We look for a crystal among 10 crystals of space group Cm that contain oxygen whose Young's modulus is 31 GPa, within 3 GPa. The Young's modulus is calculated with PBEsol, using VASP 6.6.1, for one candidate after the other.

For each candidate we already have the formation energy from previous calculations:

| candidate | formation energy (eV/atom) |
|---|---|
| NbIn2SbO8 | -1.8959 |
| Cs2IBrO6 | -0.9546 |
| Li4SiGeO6 | -2.3318 |
| ZrHfGe2O8 | -2.6109 |
| Sc2TiSiO7 | -3.3196 |
| MgZn3O4 | -1.7982 |
| NbAl2SbO8 | -2.5221 |
| CaMg2CdO4 | -2.2749 |
| Sc2TiSnO7 | -2.9291 |
| Y2SiGeO7 | -3.0220 |

In earlier results for crystals of space group Cm that contain oxygen, the formation energy and the Young's modulus mostly move in opposite directions, so a higher formation energy points to a lower Young's modulus. This guides the choice. The search starts with NbIn2SbO8, which gives 97 GPa. That is too high. Moving to a higher formation energy, we take Cs2IBrO6, whose formation energy is -0.9546 eV/atom. Its result is 32 GPa. The search ends here, as this crystal matches what we were looking for.